### Which pressure gives Y2Hf2O7 (Fd-3m) the maximum zone-centre phonon frequency without LO shift we want?

The task is to find the pressure at which Y2Hf2O7 (Fd-3m) has a maximum zone-centre phonon frequency without LO shift of 813 cm⁻¹, within 3 cm⁻¹. I use PBEsol in VASP for the calculations. For this exercise, runs are possible at 0, 4, 8 and 16 GPa only.

The first calculation is at 0 GPa. It gives 797 cm⁻¹.

Too low on the first run, at a setting that cannot be pushed further: so the remaining candidates all lie on one side. The next run uses 8 GPa and gives 832 cm⁻¹.

Drawing a straight line through the last two results, I expect the target near 3.7 GPa. I run the closest available setting, 4 GPa, and get 815 cm⁻¹.

That is close enough to 813 cm⁻¹, and the search ends.